### Strain along [0001] under uniaxial stress as a means of setting the Fermi velocity of Mo2N (R-3m)

This page records a search for the strain along [0001] under uniaxial stress that brings the Fermi velocity of Mo2N (R-3m) to 4.078 ×10⁵ m/s (tolerance 0.005 ×10⁵ m/s), using PBEsol as implemented in VASP 6.6.1. Runs can be carried out at -0.75, 0, +0.75 and +1.5 % and at no other settings.

Starting at 0 %, the calculation returns 4.118 ×10⁵ m/s.

As the value exceeds the target and the direction is not yet known, the next run is placed at -0.75 %. It gives 4.171 ×10⁵ m/s.

The last two runs, joined by a straight line, point to approximately +0.57 %. At +0.75 %, the closest available setting, the value is 4.097 ×10⁵ m/s.

Since the last change was in the correct direction but insufficient, +1.5 % is tried next and yields 4.079 ×10⁵ m/s.

As this lies within the tolerance around the target value, 4.078 ×10⁵ m/s, the search stops here after four runs.